Biaxial strain in the (10-10) plane as a means of setting the volume per atom of Al3As2P (P3m1)

Calculations with GFN1-xTB in tblite are used to locate the biaxial strain in the (10-10) plane at which the volume per atom of Al3As2P (P3m1) reaches 21.00 Å³ to within 0.05 Å³. Runs are limited to -2, -1, 0, +1 and +2 %, and no intermediate settings are available.

Starting at +1 %, we obtain 21.78 Å³. So far the value is too high. It is known that stretching a crystal usually gives it more volume. The search therefore moves to -1 %, which gives 21.26 Å³. The last two results define a straight line that meets the target at about -2.0 %. At -2 %, the nearest setting available, the value is 21.01 Å³. This agrees with the target of 21.00 Å³ within the tolerance, and the search ends after three runs.